Using PET-OMat-S in UPET 0.3.1, I look for the biaxial strain in the (0001) plane at which the volume per atom of CuScO2 (P6_3/mmc) equals 13.200 Å³, within 0.030 Å³. Runs are available at -1.6, -0.8, 0, +0.8 and +1.6 % and at no other setting.

At +1.6 %, the first result is 13.377 Å³.

With the value too high, I look at what we know: stretching a crystal usually gives it more volume. This points me to +0.8 %, and that run gives 13.220 Å³. This is within the tolerance of the target, so I stop here after two runs.